Among 9 crystals of space group Pnma, which one reaches a band gap of 6.45 eV within 0.10 eV? The band gap is calculated for a single candidate at a time, using HSE06@PBE in GPAW 26.7.0. The geometries were not relaxed in this step, but earlier with LDA.

Each candidate comes with a known mean atomic mass, as listed below.

| candidate | mean atomic mass (u) |
|---|---|
| ZrPbS3 | 78.92 |
| CsPbCl3 | 89.29 |
| MgSiO3 | 20.08 |
| CaHfO3 | 53.31 |
| BaI2 | 130.38 |
| CsPbBr3 | 115.96 |
| CsPbI3 | 144.16 |
| CaSnO3 | 41.36 |
| BaCl2 | 69.41 |

Earlier results for crystals of space group Pnma show that those with a higher mean atomic mass mostly have a smaller band gap, and we use this to guide the choice.

Starting with CsPbBr3, we get 3.57 eV.

Since this falls short, the next candidate should have a lower mean atomic mass. We take CaHfO3, with 53.31 u, and get 6.47 eV.

With this result inside the tolerance, the search has found its crystal after two runs.